The question was which of 11 crystals that contain hafnium has an effective electron mass of 0.256 mₑ, within 0.040 mₑ. I calculated the effective electron mass one candidate at a time with PBEsol in VASP.

Here is the minimum direct gap for each candidate, taken from earlier calculations:

| candidate | minimum direct gap (eV) |
|---|---|
| NaHf2BiO6 (P4/mmm) | 2.564 |
| Hf4SeS7 (R3m) | 0.317 |
| HfGeO4 (P-4m2) | 1.151 |
| BaHf2PbO6 (Amm2) | 3.881 |
| Hf3SnSe8 (P-4) | 1.517 |
| HfTiSiGeO8 (Imm2) | 1.400 |
| Ba3HfTi2O9 (P4/mmm) | 1.907 |
| SrCaHf2O6 (I-42m) | 4.186 |
| Hf3TiO8 (P-43m) | 3.466 |
| NaLaHf2O6 (I-42m) | 4.068 |
| HfTiO4 (I4_1md) | 2.525 |

Earlier results for crystals that contain hafnium show that those with a larger minimum direct gap mostly have a larger effective electron mass as well, so I used that to guide the choice.

Starting with HfTiO4, I got an effective electron mass of 1.229 mₑ. Since the result was too high, I moved to a crystal with a smaller minimum direct gap, HfGeO4 (1.151 eV), and got 0.250 mₑ. That puts it within the tolerance, so I stopped the search with this crystal.